For Zn2AsBr (P2), we look for the biaxial strain in the (001) plane that brings the density to 5.222 g/cm³, allowing a tolerance of 0.010 g/cm³. Each run is a PET-MAD-S 1.6+D3(BJ) calculation in UPET 0.3.1. Calculations can be run only at the settings -1.6, -0.8, 0, +0.8 and +1.6 %.

The first run, at -0.8 %, gives 5.284 g/cm³. We know that stretching a crystal usually lowers its density. With the current value too high, this points to 0 % as the next setting, and the run there gives 5.221 g/cm³. The result is within the tolerance of the target value, so no further runs are needed. In total the search took two runs.